Goal: find a crystal among 10 crystals that contain sulfur with an effective hole mass of 0.424 mₑ ± 0.020 mₑ. Each candidate gets its own PBEsol run in VASP 6.6.1. For each candidate, the band gap from earlier calculations is as follows.

\begin{tabular}{lrr}
\hline
candidate & structure & band gap (eV) \\
\hline
LaCuTeS & P2\_1/c & 0.337 \\
Cd4HgS5 & Cm & 0.647 \\
Zn3CdS4 & P-43m & 1.717 \\
Zn5Se4S & R3m & 1.267 \\
CaS & P6\_3/mmc & 2.587 \\
MgZn2SeS2 & I-4m2 & 1.931 \\
MgCdSeS & I2\_12\_12\_1 & 1.712 \\
Pb5Te2SeS2 & I4mm & 0.453 \\
CuAg2SeC3S2N3 & Cm & 1.917 \\
NaLiCu2S2 & Immm & 1.531 \\
\hline
\end{tabular}

Earlier results for crystals that contain sulfur show that those with a larger band gap mostly have a larger effective hole mass as well. That guides which candidate to try.

Candidate 1 is Zn5Se4S, with an effective hole mass of 0.250 mₑ. That's too low, so next is a crystal with a larger band gap: Zn3CdS4, at 1.717 eV. It gives 0.355 mₑ. A straight line through the last two results puts the target at a band gap of about 2.013 eV. Among the remaining candidates, MgZn2SeS2 comes nearest, at 1.931 eV. It gives 0.409 mₑ. That is the one. Finished after three runs.